# On the choice of biaxial strain in the (001) plane that gives Al8CoNi7 (Pmmm) a desired mean nearest-neighbour distance

We ask what biaxial strain in the (001) plane brings the mean nearest-neighbour distance of Al8CoNi7 (Pmmm) to 2.501 Å, allowing a deviation of 0.001 Å. The answer is sought through calculations with PBE in VASP. At our disposal are runs at the settings -1, -0.5, 0, +0.5 and +1 % and at no others, and it is within this set that the answer has to be found.

Starting at 0 %, one obtains 2.497 Å. It is known that stretching a crystal usually moves its atoms apart. With the current value too low, this fixes the side on which the search must continue, and the run with +0.5 % returned 2.501 Å. This meets the target 2.501 Å within the tolerance, which concludes the search after two runs.